This entry searches 14 films that contain bismuth for one with an ionisation energy of 4.922 eV, within 0.100 eV. Candidates are calculated one by one with HSE06@PBE in GPAW 26.7.0. Geometries were not relaxed here. They were taken from a relaxation with PBE.

Earlier calculations give the band gap of each candidate:

| candidate | crystal structure | film | band gap (eV) |
|---|---|---|---|
| YBiO3(11-20) | P3m1 | 7.5 Å | 3.78 |
| Al4Ga6Bi5Sb5(11-20) | – | 9 Å, Bi at the surface | 1.01 |
| AlBiO3(11-20) | R3c | 5.4 Å | 3.71 |
| Al2Ga2BiSbP2(11-20) | – | 8 Å, Bi at the surface | 1.60 |
| NaBiO2(001) | C2/c | 9.6 Å | 2.97 |
| TaBiO4(110) | I4_1/amd | 10.6 Å | 4.39 |
| TlBiS2(11-20) | R-3m | 8.3 Å | 2.19 |
| SrMg2Bi2(11-20) | P-3m1 | 7.3 Å | 0.98 |
| Bi2SO2(101) | I4/mmm | 7.4 Å | 2.85 |
| LaAl2BiO6(100) | I-42m | 10.7 Å | 3.83 |
| KBiO3(11-20) | R-3c | 6.0 Å | 1.27 |
| Al2Ga2BiSb2P(11-20) | – | 9 Å, P at the surface | 1.07 |
| BiSeCl(001) | Pnma | 15.6 Å | 2.33 |
| KBiS2(11-20) | R-3m | 8.3 Å | 2.72 |

The choice follows a trend seen in earlier results for films that contain bismuth. There, a larger band gap mostly means a higher ionisation energy.

TlBiS2(11-20) is calculated first. It gives 5.284 eV. The result is above the target. Al2Ga2BiSbP2(11-20) has a smaller band gap (1.60 eV) and is tried next. It gives 5.067 eV. A linear estimate from the last two results gives a band gap of about 1.21 eV. The nearest candidate left is KBiO3(11-20) (1.27 eV). Result: 7.074 eV. KBiO3(11-20) goes against the rule of thumb. Its result is further from the target. The band gap alone does not decide. The search continues. Since the value is too high, SrMg2Bi2(11-20) is chosen next for its smaller band gap, 0.98 eV. It gives 4.417 eV. The result is below the target. Al2Ga2BiSb2P(11-20) has a larger band gap (1.07 eV) and is tried next. It gives 4.997 eV. This crystal meets the target. Done.